### Which of the crystals that contain cadmium has the wanted formation energy

Among 9 crystals that contain cadmium, we look for one with a formation energy of −0.4848 eV/atom, to within 0.0200 eV/atom. Each candidate is calculated in turn with r2SCAN, using VASP 6.6.1.

The table below gives the mean nearest-neighbour distance of the candidates, as found in earlier calculations.

```
candidate     structure  mean nearest-neighbour distance (Å)
Cd5HgTe6           P31m                                2.840
CdCu4HgSi2O8         Pm                                1.802
Ca3Cd8            Im-3m                                3.033
Cd3Se2S            Imm2                                2.586
Cd4TeSeS2          P3m1                                2.610
ZnCd2Te3             Pm                                2.726
CsCd4AsN2        P4/mmm                                2.565
BeCd3SeS3           R3m                                2.313
ZnCdTe2          P4/mmm                                2.964
```

Among crystals that contain cadmium, a larger mean nearest-neighbour distance has mostly gone with a higher formation energy in earlier results. We use this to decide which candidate to try.

For BeCd3SeS3, the first candidate, the formation energy is −0.8259 eV/atom. We are below the target, so we move to a larger mean nearest-neighbour distance and take Cd3Se2S (2.586 Å). The result is −0.7637 eV/atom. That is too low, so we turn to a crystal with a larger mean nearest-neighbour distance: Cd5HgTe6, whose mean nearest-neighbour distance is 2.840 Å. It gives −0.4971 eV/atom. With this crystal the target of −0.4848 eV/atom is met, and the search ends after three runs.